Which of 13 crystals of space group Cm has a band gap of 2.752 eV, within 0.200 eV? The band gap is calculated with mBJ in VASP 6.6.1, one candidate at a time. All structures were first relaxed with PBE. Only then were the listed properties calculated, with a different method.

The mean atomic mass of each candidate is already known and is listed in the table below.

```
candidate      mean atomic mass (u)
AlGa2InAs4                       73
GaAl3N4                          26
ScAl4GaIn2N8                     35
ZrSnPb2O6                        72
LuGa3O6                          48
AlGaIn3As2P3                     68
Rb6AlTlO6                        60
K6BiSbS8                         51
TaNb3P4                          73
AlGa2InSb2As2                    84
AlGaInAs3                        73
GaIn5As5P                        87
ScAlN2                           25
```

To choose among the candidates, we use what earlier results for crystals of space group Cm show: a higher mean atomic mass mostly comes with a smaller band gap. We begin with ScAlN2. Its band gap comes out as 3.858 eV. The value is too high. A higher mean atomic mass should help, so ScAl4GaIn2N8 (35 u) is next. Its result is 2.877 eV. This crystal is the one that was looked for, so the search ends here.